**Screening crystals of four elements for a wanted value of the volume per atom**

Which of 13 crystals of four elements has a volume per atom of 10.9 Å³, within 0.7 Å³? The volume per atom is calculated for one candidate at a time with MACE-MPA-0 in MACE 0.3.16.

Known values of the mean atomic mass for the candidates are as follows.

```
candidate    structure  mean atomic mass (u)
Al4GaBN6          P3m1                 22.71
Na2Sb2SeO3        Imm2                 52.06
Li8SnPbO8         Amm2                 28.30
TiZnAg2O4        P-3m1                 49.12
LiNi3Cu3Ge        Amm2                 55.79
Na2La2Sb2O        Imm2                 83.33
Ba3Zr2SnO9        Cmmm                 57.14
NaLiNi4O6        P-3m1                 30.06
Rb2K2SeS4         Cmm2                 50.70
HfTiV2O8            P2                 38.02
Mg2In2HgSn          Pm                 99.59
YScInN3           Pmmm                 48.45
MnZn5Te4Se2         Cm                 87.52
```

For crystals of four elements, earlier results suggest that the mean atomic mass and the volume per atom mostly rise together. Candidates with a higher mean atomic mass are therefore expected to have a larger volume per atom.

The first candidate is Rb2K2SeS4, with a volume per atom of 34.1 Å³.

Since the value is too high, the next crystal should have a lower mean atomic mass. The choice is Al4GaBN6, at 22.71 u, and it yields 10.1 Å³.

Assuming a linear relation through the last two results, the target corresponds to a mean atomic mass of about 23.64 u. The remaining candidate closest to this is Li8SnPbO8, with a mean atomic mass of 28.30 u, and it yields 11.3 Å³.

This value satisfies the tolerance, and the search among the crystals stops with this one.